The task: find one of 13 crystals of three elements whose minimum direct gap is 2.723 eV, within 0.090 eV. We calculate candidates one by one with rSCAN in GPAW 26.7.0. We take the structures as relaxed with PBEsol.

Each candidate comes with a known mean atomic mass, listed below.

| candidate | structure | mean atomic mass (u) |
|---|---|---|
| CaAl2Se4 | I-4 | 59 |
| GaInS2 | Pmn2_1 | 62 |
| AlTlF4 | I4/mcm | 51 |
| AlGa2As3 | I-4m2 | 65 |
| Ga3As2P | Imm2 | 65 |
| TaCu3Se4 | P-43m | 86 |
| Zn3CdSe4 | Pm | 78 |
| Ga2HgTe4 | I-4 | 121 |
| Ga2AsP | Pmn2_1 | 61 |
| ZnHgSe2 | P3m1 | 106 |
| InAlN2 | R3m | 42 |
| AlGa5N6 | P3m1 | 38 |
| Al2AsP | P3m1 | 40 |

The choice follows a trend from earlier results for crystals of three elements: a higher mean atomic mass mostly comes with a smaller minimum direct gap.

The search begins with AlGa2As3, at a minimum direct gap of 1.394 eV. The value falls short. We choose Al2AsP, whose mean atomic mass of 40 u is lower. The calculation yields 2.523 eV. This is too low. So we pick a crystal with a lower mean atomic mass: AlGa5N6, with 38 u. It gives 2.784 eV. So this crystal is the one we want. The search ends.